Which of these 8 crystals that contain fluorine reaches a minimum direct gap of 1.883 eV, within 0.300 eV? Candidates are calculated singly with PBE in SIESTA 5.4.2. The structures had been relaxed beforehand with a different method, PBEsol. The table below lists the mean atomic mass of each candidate, known in advance.

```
candidate          mean atomic mass (u)
PdF4 (I4_1md)                      36.5
LiAlPF (P6_3mc)                    21.0
Ca3ZnF8 (Cmmm)                     28.1
NiF2 (rutile)                      32.2
NaLiB2F8 (Amm2)                    17.0
Cs2NiF6 (Fm-3m)                    48.7
BaCdSbF (P4/nmm)                   97.6
Cs2NaScF6 (Fm-3m)                  44.8
```

Earlier results for crystals that contain fluorine show mean atomic mass and minimum direct gap mostly moving in opposite directions: a higher mean atomic mass, a smaller minimum direct gap. The next candidate is chosen accordingly.

The first candidate is BaCdSbF, with a minimum direct gap of 0.377 eV. Since the value is too low, Cs2NaScF6 follows, its mean atomic mass being lower at 44.8 u. It yields 6.993 eV. Since the value is too high, Cs2NiF6 follows, its mean atomic mass being higher at 48.7 u. It yields 1.787 eV. This is the crystal sought, found after three runs.